This search asks which share of Ti replaced by Sn gives TiO2 (P6_222) a lattice parameter a of 5.76 Å, to within 0.01 Å. Each step is a PBE calculation in VASP 6.6.1. Each candidate setting must come from this list: 0, 33.3, 66.7 and 100 %.

The first run, at 33.3 %, gives 5.92 Å. We are above the target but cannot yet tell which way to move, so the next run uses 66.7 % and returns 5.98 Å. The result moved away from the target, so we go the other way, to 0 %, which returns 5.76 Å. That is within the tolerance, so the search stops here.